Pressure as a means to set the mean nearest-neighbour distance of NaLiMg2F6 (Amm2)

The question is at which pressure the mean nearest-neighbour distance of NaLiMg2F6 (Amm2) reaches 1.987 Å, within 0.002 Å. Calculations with r2SCAN in VASP answer it. Runs are available only at 0, 2.5, 5 and 10 GPa.

At 0 GPa, the first run gives 1.999 Å. The result so far is too high. Since pressure usually brings the atoms closer together, the next setting is 5 GPa. It gives 1.977 Å. A straight line through the last two runs reaches the target at about 2.7 GPa. The nearest setting available is 2.5 GPa. It gives 1.987 Å. This is within the tolerance. The search ends here.